# Which of the crystals of space group C2 that contain sulfur has the wanted band gap

The search covers 13 crystals of space group C2 that contain sulfur and seeks a band gap of 2.46 eV, within 0.05 eV. Each step is one GLLB-SC calculation in GPAW 26.7.0. Relaxation of the structures was done first, with PBEsol.

The table lists the known mean atomic mass of each candidate.

| candidate | mean atomic mass (u) |
|---|---|
| Sc2Cu2SeS3 | 49.0 |
| SiGeSn2Se4S4 | 65.2 |
| ZnHgSnSe2S2 | 86.7 |
| HfTiSe2S2 | 74.7 |
| GeSeS | 61.2 |
| MgHgSnSe2S2 | 80.8 |
| CdHgSnSe2S2 | 93.4 |
| SiSnSe2S2 | 61.5 |
| Zn6Te4SeS | 84.5 |
| Al2Ag2SeS3 | 55.6 |
| ZrHfSe2S2 | 82.0 |
| GeSnSe2S2 | 68.9 |
| LiAgP2S6 | 36.9 |

Guide: among crystals of space group C2 that contain sulfur, earlier results link a higher mean atomic mass with a smaller band gap in most cases. First candidate: Zn6Te4SeS, with 1.94 eV. The result is below the target. A lower mean atomic mass is needed, so GeSnSe2S2 (68.9 u) comes next and gives 2.94 eV. A straight line through the last two results puts the target at a mean atomic mass of about 76.4 u. Of those left, HfTiSe2S2 (74.7 u) is nearest and gives 2.47 eV. The search is over: this is the crystal sought. Total: three runs.